# Selection of crystals of space group Immm that contain chlorine by minimum direct gap

The aim is to identify, among 10 crystals of space group Immm that contain chlorine, a crystal with a minimum direct gap within 0.20 eV of 0.82 eV. The minimum direct gap is obtained with PBEsol in GPAW 26.7.0 for a single candidate at a time.

The mean nearest-neighbour distance of each candidate, known from earlier calculations, is listed in the table below.

| candidate | mean nearest-neighbour distance (Å) |
|---|---|
| MgZn3Cl8 | 2.4054 |
| Cu5Br2Cl3 | 2.5150 |
| Ag5Br2Cl3 | 2.7329 |
| GaSnCl5 | 2.4086 |
| RbK2Cl3 | 3.1191 |
| K5Br2Cl3 | 3.1304 |
| Na5Br2Cl3 | 2.8211 |
| KNa2Cl3 | 2.8143 |
| Rb5Br2Cl3 | 3.2858 |
| K3Na2Cl5 | 2.8980 |

The choice follows a trend seen in earlier results for crystals of space group Immm that contain chlorine, in which a larger mean nearest-neighbour distance mostly goes with a larger minimum direct gap. The first calculation concerns Cu5Br2Cl3, and the result is 0.36 eV. Being too low, this result points to a crystal with a larger mean nearest-neighbour distance. The choice falls on Ag5Br2Cl3 (2.7329 Å), which yields 0.71 eV. The search thus ends with this crystal, whose value matches the target of 0.82 eV within the tolerance.